Finding the share of Sb replaced by As that gives SiSb2O7 (P6_3/m) the density I want

Which share of Sb replaced by As brings the density of SiSb2O7 (P6_3/m) to 4.07 g/cm³, within 0.03 g/cm³, can be answered with SevenNet-0 calculations in SevenNet, and that is what was done here. Runs are only possible at 0, 25, 50, 75 and 100 %, so the answer has to come from one of those settings.

The first run, at 100 %, gives 3.59 g/cm³. The first run used the setting at the very end of the range, and its result was too low, so the search continued with the settings on the only side left, beginning with 75 %. It gave 3.74 g/cm³. A linear estimate from the last two results points to roughly 20 %. Running at 25 %, the nearest setting to that, gives 4.05 g/cm³. The result is within the tolerance, which ends the search after three runs.